Among 8 crystals that contain zinc I want to find one with a refractive index of 2.7, within 0.1. The refractive index is computed with PBEsol in VASP 6.6.1 for one candidate after another.

For each candidate the band gap is already available from earlier calculations. I list them here.

| candidate | structure | band gap (eV) |
|---|---|---|
| Zn4Se3S | P-43m | 1.387 |
| ZnPbSe2 | P6_3mc | 0.795 |
| TiZnN2 | I-42d | 1.627 |
| ZnGa2S4 | P-42m | 2.064 |
| MgZnO2 | Fmm2 | 1.722 |
| CaZnO2 | Cmmm | 1.696 |
| K3ZnH5 | I4/mcm | 3.512 |
| Zn2BeS3 | P3m1 | 2.746 |

Earlier results for crystals that contain zinc show that those with a larger band gap mostly have a lower refractive index. I use this to guide my choice.

The first candidate is ZnGa2S4. It gives 2.5. The result is too low. The next candidate should have a smaller band gap, so I take MgZnO2, with 1.722 eV, and obtain 1.9. Contrary to what the rule of thumb suggests, MgZnO2 is further from the target than before. The band gap alone does not settle the matter, so I go on. Since the value lies below the target, I choose a crystal with a smaller band gap. This is ZnPbSe2 (0.795 eV), which gives 3.0. That is too high, so I turn to a crystal with a larger band gap: Zn4Se3S, at 1.387 eV. It gives 2.7. This is near enough to 2.7, and I take this crystal as the one sought.